The task is to find a strain along [001] under uniaxial stress for CsPbBr3 (cubic perovskite). At that strain along [001] under uniaxial stress, the mean nearest-neighbour distance should be 3.1131 Å, within 0.0030 Å. Calculations with PBEsol in VASP 6.6.1 answer this. The settings at which a calculation may be performed are restricted to -4.5, -3, -1.5 and 0 %.

The first result is 3.1760 Å. It comes from the run at 0 %. So far the result was too high. It is known that stretching a crystal usually moves its atoms apart. That pointed to -1.5 % as the next setting. The run gave 3.1549 Å. A linear estimate from the last two runs points to about -4.5 %. The run at -4.5 % is the nearest possible. Its value is 3.1134 Å. The result 3.1134 Å at -4.5 % is close enough to 3.1131 Å. It took three runs to get there.